**Finding the biaxial strain in the (0001) plane at which HfMo3N4 (P-3m1) reaches a target mean nearest-neighbour distance**

Calculations with PBEsol in VASP are used to find the biaxial strain in the (0001) plane at which the mean nearest-neighbour distance of HfMo3N4 (P-3m1) equals 2.162 Å to within 0.002 Å. Only the settings -4.5, -3, -1.5 and 0 % were available for the runs.

Starting at 0 %, the calculation gives 2.177 Å. It is known that stretching a crystal usually moves its atoms apart. With the present value too high, the next run therefore uses -3 %, which yields 2.150 Å. Linear estimation from the last two runs gives about -1.7 %. Of the available settings, -1.5 % lies nearest, and it yields 2.163 Å. With this value inside the tolerance, the search is complete after three runs.